From a pool of 13 crystals of space group P-3m1, one candidate at a time is calculated with mBJ in VASP 6.6.1, with the goal of finding a minimum direct gap of 1.678 eV to within 0.100 eV. Prior to these calculations, all structures were relaxed using PBE. Each candidate is listed below together with its mean atomic mass, which is known beforehand.

```
candidate   mean atomic mass (u)
Sn2PbS3                     90.1
ZrTi2Pb3O9                  63.5
Cs4TaBiF12                  63.9
Ti2SnPb3O9                  65.3
YScF6                       31.0
AlGaCu2O4                   36.0
ScGaCu2O4                   38.2
Al2InN3                     35.1
HfTi2Pb3O9                  69.3
Sc2InN3                     41.1
GeSn2S3                     67.7
Cs2PdC2                     79.3
Al2GaN3                     27.6
```

The choice of candidates is guided by the observation, from earlier results for crystals of space group P-3m1, that a higher mean atomic mass tends to coincide with a smaller minimum direct gap.

The search starts with Ti2SnPb3O9, yielding 3.172 eV.

Since the result lies above the target, the next candidate should have a higher mean atomic mass. The choice is Cs2PdC2 (79.3 u), giving 2.050 eV.

A straight line through the last two results places the target at a mean atomic mass of about 83.9 u. Of the remaining candidates, Sn2PbS3 (90.1 u) comes closest and gives 0.406 eV.

The search concludes without identifying a suitable crystal. The data gathered so far, together with the search criterion, place the required mean atomic mass in the range 79.3 u to 90.1 u, yet no candidate still awaiting calculation lies in this range. The nearest value, 2.050 eV, belongs to Cs2PdC2.